Finding the thickness of a film with (110) faces at which RbBr (CsCl type) reaches a given minimum direct gap

The question is at which thickness of a film with (110) faces the minimum direct gap of RbBr (CsCl type) reaches 3.745 eV, within 0.004 eV. I answered it with PBE+D3 calculations in PySCF 2.15.1. Structure relaxation was done earlier, with PBEsol. Settings other than 8.6, 11.5, 14.4 and 17.3 Å cannot be run.

The first run, at 8.6 Å, gives 3.654 eV. With the first run at the limit of the range giving a value that was too low, every remaining setting lies on one side of it. Next in line was 11.5 Å, which gave 3.736 eV.

The last step went the right way but not far enough, so the next run is at 17.3 Å, further on. It gives 3.761 eV. The target lies between the results at 11.5 Å and 17.3 Å, so the next run is at 14.4 Å, between them. It gives 3.745 eV. That is within the tolerance of the target, so the search ends here.